**Finding the pressure at which Sb2O5 (P2_1/c) reaches a target mean nearest-neighbour distance**

The mean nearest-neighbour distance of Sb2O5 (P2_1/c) depends on the pressure. Using PBEsol in the unnamed code, we search for the setting that brings it to 1.933 Å, within 0.001 Å. Each run must use one of the following settings: 0, 2.5, 5 and 10 GPa.

At 0 GPa, the calculation yields 1.952 Å. Because the current value is too high and pressure usually brings the atoms closer together, the setting is moved accordingly. The run at 2.5 GPa gives 1.946 Å. A linear estimate from the last two runs places the target near 7.9 GPa. We therefore run at 10 GPa, the closest setting available, and obtain 1.933 Å. The result falls within the tolerance, and the search stops after three runs.